Target volume per atom of Ta2InBiSe8 (P2): scan over pressure

The question was at which pressure the volume per atom of Ta2InBiSe8 (P2) would come to 23.75 Å³, with a tolerance of 0.06 Å³. Calculations with MACE-MPA-0+D3(BJ) in MACE were used to answer it. Runs were limited to 0, 0.5, 1, 1.5 and 2 GPa, and the answer was sought among these settings only.

At 0 GPa, the first calculation gave 24.72 Å³. The result was too high, and it is known that pressure lowers the volume per atom. The search therefore moved to 1 GPa, which gave 24.03 Å³.

The last two runs, joined by a straight line, pointed to about 1.41 GPa. The next run was therefore made at 1.5 GPa, the nearest available setting, and gave 23.75 Å³. The value fell within the tolerance around the target of 23.75 Å³, which ended the search.